Target: an in-plane stress of −1.21 GPa for Mg3Cd4HgSe8 (Pm), within 0.10 GPa. Variable: biaxial strain in the (010) plane. Method: LDA in VASP. Runs can be made only at -2, -1, +1 and +2 %. Settings in between cannot be run.

A first calculation at +2 % yields 1.48 GPa. Because more stretching needs more tensile stress and the current value is too high, the next setting to try is +1 %. This yields 0.72 GPa. A straight line through the last two runs reaches the target at about −1.5 %. The nearest available setting is −2 %. It gives −1.25 GPa. The target was −1.21 GPa. This result is within the tolerance, so the search ends.